We determine the biaxial strain in the (111) plane for which the mean nearest-neighbour distance of LaB6 (Pm-3m) comes to 1.8360 Å, within 0.0010 Å, by a sequence of calculations with PBEsol in VASP 6.6.1. At settings other than -3, -2, -1 and 0 %, no runs could be done.

A first run is made at −2 %. It gives 1.8264 Å. The current result is too low, and stretching a crystal usually moves its atoms apart. This fixes the side on which the next setting is chosen. At 0 % the calculation gives 1.8467 Å. Drawing a straight line through the two most recent results gives an estimate of about −1.1 %. At the nearest available setting, −1 %, the value is 1.8360 Å. Since this value satisfies the tolerance, the search terminates after three runs.

All runs of this section are collected in the following table in chronological order.

```
strain (%),mean nearest-neighbour distance (Å)
-2,1.8264
0,1.8467
-1,1.8360
```